At which pressure does the band gap of CaHf2PbO6 (Amm2) reach 4.306 eV, within 0.020 eV? Calculations with mBJ in VASP are used to answer this. For the structures themselves, a prior relaxation with r2SCAN was used. Calculations are available at 0, 2.5, 5 and 10 GPa and at no other settings.

The first run, at 0 GPa, gives 4.428 eV. Too high a value from the first run, made at the end of the available range, leaves only one direction open. The next run therefore uses 2.5 GPa and gives 4.303 eV. With this result inside the tolerance, the search stops here, having taken two runs. Between the calculated points, interpolation gives about 2.44 GPa as the setting for exactly 4.306 eV.